**Dependence of the volume per atom of GaMo2C (P6_3/mmc) on biaxial strain in the (11-20) plane**

For GaMo2C (P6_3/mmc), the biaxial strain in the (11-20) plane is adjusted until the calculated volume per atom lies within 0.020 Å³ of 12.600 Å³. All runs use PBEsol in VASP 6.6.1. Only the settings -3.6, -2.4, -1.2 and 0 % can be computed.

The search begins at 0 %, where the value obtained is 13.037 Å³. The current result is too high, and stretching a crystal usually gives it more volume. The search therefore moves to -2.4 %. Result: 12.720 Å³. Assuming a straight line through the last two results, the target lies near -3.3 %. The run is made at the closest available setting, -3.6 %, and gives 12.605 Å³. The deviation from 12.600 Å³ is within the tolerance. The search is complete after three runs.